Calculations in VASP 6.6.1 with PBE are used here. They should find the biaxial strain in the (001) plane at which HgCdSe2 (P-4m2) reaches a volume per atom of 30.17 Å³, within 0.06 Å³. Only a limited set of settings is available. It consists of -4.5, -3, -1.5 and 0 %.

Run one is at -1.5 %. It yields 30.04 Å³.

We know that stretching a crystal usually gives it more volume. The current value is too low. This points to 0 % as the next setting. The result is 30.33 Å³.

Between -1.5 % and 0 % lies the target, 30.17 Å³. These two settings are neighbours. Yet neither result is within the tolerance. The nearer one is -1.5 %, giving 30.04 Å³. Drawing a straight line between them, the target is reached at about -0.8 %.